At which share of Te replaced by Se does the lattice parameter a of MgGa2Te4 (I-4) reach 5.7735 Å, within 0.0200 Å? I answer this with PBEsol calculations in the unnamed plane-wave code. Runs were possible only at 0, 25, 75 and 100 %, so the answer is limited to these settings.

The run at 25 % comes first and gives 6.0385 Å. The result lies above the target, but the direction is not yet clear from one run, so I try 0 %. That gives 6.1192 Å. The last step went the wrong way, so I try 100 % on the other side. It gives 5.7057 Å. Drawing a straight line through the last two results, I expect the target at about 84 %. At 75 %, the nearest setting, I get 5.8305 Å. Between 75 % and 100 % there is no further setting to try, and the target of 5.7735 Å lies between their results. Neither result is within the tolerance, so I report the closer one, 75 %, with 5.8305 Å. Linear interpolation suggests the target would be reached at about 86 %.